For WTeS (R3m), the biaxial strain in the (0001) plane that gives a density of 9.120 g/cm³ within 0.010 g/cm³ is determined with PBE+D3(BJ), using VASP. The available settings are limited to -0.5, 0, +0.5 and +1 %.

The initial calculation is performed at +0.5 % and yields 9.181 g/cm³. Because stretching a crystal usually lowers its density, and the value so far is too high, the search was moved to +1 %. A value of 9.118 g/cm³ was found. The tolerance is met, and the search is concluded after two runs. Interpolated between the calculated points, the setting for exactly 9.120 g/cm³ is about +0.984 %.